The surface energy of Sc2AlIn2N5 (C2/m) is to be brought to 1.735 J/m², within 0.020 J/m², by choosing the thickness of a film with (100) faces. MACE-MPA-0 calculations in MACE are used. Runs can be made at 4.6, 9.1, 13.7 and 18.3 Å only.

At 9.1 Å, the first result is 1.861 J/m². This is too high. One run does not show which way to go. A second run is made at 13.7 Å. It gives 1.784 J/m². The last run came closer without reaching the target. The search continues to 18.3 Å. This yields 1.729 J/m². At 18.3 Å, the result of 1.729 J/m² meets the target of 1.735 J/m². The search ends after three runs.